The aim is to find the strain along [11-20] under uniaxial stress at which LiNbO3 (R3c) has a minimum direct gap of 3.42 eV, within 0.01 eV. Each run is a PBE calculation in VASP 6.6.1. The available settings are 0, +0.8, +1.6 and +2.4 %, and runs at any other setting are not possible.

At 0 %, the result is 3.56 eV.

Because the first run sat at the edge of the range and its value was too high, the search can only move in one direction. +1.6 % is next and yields 3.46 eV.

The last two results, joined by a straight line, reach the target at about +2.24 %. At +2.4 %, the nearest available setting, the result is 3.42 eV.

This is within the tolerance, and the search ends after three runs.